Among 16 films with (100) faces, which has an ionisation energy of 7.827 eV? We accept a deviation of 0.100 eV. The ionisation energy comes from LDA calculations in SIESTA, one candidate at a time. Before these calculations, each structure was relaxed with PBEsol.

The table below shows the band gap of each candidate, as found in earlier calculations.

```
candidate      crystal structure                     film  band gap (eV)
LiGaS2(100)               Pmn2_1                   13.3 Å          2.192
Ga2O3(100)                  C2/m                   17.9 Å          2.111
TaNO(100)                   C2/m                   12.4 Å          2.101
Si5Sn(100)                 I-4m2          5.9 Å, H-capped          0.993
HfO2(100)                 Pca2_1                    7.8 Å          3.936
YSc2InN4(100)              I-4m2                   11.6 Å          0.950
NbGaO4(100)                 C2/m                    6.0 Å          3.554
Mg5TeS4(100)               I-4m2                    8.3 Å          1.888
SiO2(100)                 Pna2_1                   10.2 Å          2.279
Ga3AsN2(100)                Imm2                    3.4 Å          2.450
Zr3Se2O4(100)                  –   8 Å, Se at the surface          1.786
LiMnPO4(100)                 I-4                    9.7 Å          1.319
MgZn2Te3(100)                  –  11 Å, Te at the surface          2.078
SiGe3(100)                 P-4m2         13.9 Å, H-capped          0.817
K2PtH4(100)               I4/mmm                    8.5 Å          2.512
Sr2MgWO6(100)               I4/m                    8.3 Å          1.676
```

Among films with (100) faces, those with a larger band gap mostly have a higher ionisation energy, according to earlier results. The search follows this. The first candidate is Si5Sn(100). Its ionisation energy comes out as 4.634 eV. That is too low. So we take a crystal with a larger band gap: NbGaO4(100), at 3.554 eV. It gives 7.830 eV. This is the crystal we looked for.